Here the task is to find which share of Ga replaced by Al gives GaInSeS (single layer) a lattice parameter a of 3.745 Å, within 0.001 Å, and LDA calculations in GPAW 26.7.0 do the work. We're limited here, because the only settings available for a run are 0, 33.3, 66.7 and 100 %.

The first run is at 33.3 %, and it comes out at 3.749 Å. That is too high, and from a single run we can't tell which way to move, so the second run goes at 100 %. It gives 3.740 Å.

A straight line through the last two runs reaches the target at about 63 %. The nearest setting we can use is 66.7 %, and it gives 3.745 Å. This lands close enough to 3.745 Å, so we are done after three runs.